For GeO2 (rutile), the biaxial strain in the (001) plane is sought at which the volume per atom equals 9.55 Å³ to within 0.01 Å³. The volume per atom is calculated with r2SCAN using VASP. It should be recorded that runs were possible at -0.5, 0, +0.5 and +1 % and at no other settings.

The initial run at 0 % returned 9.41 Å³. Given that stretching a crystal usually gives it more volume, a value that is too low indicates on which side the next setting should lie. Accordingly, +1 % was chosen and gave 9.54 Å³. The result agrees with the target of 9.55 Å³ within the tolerance, so no further runs are needed. The search took two runs.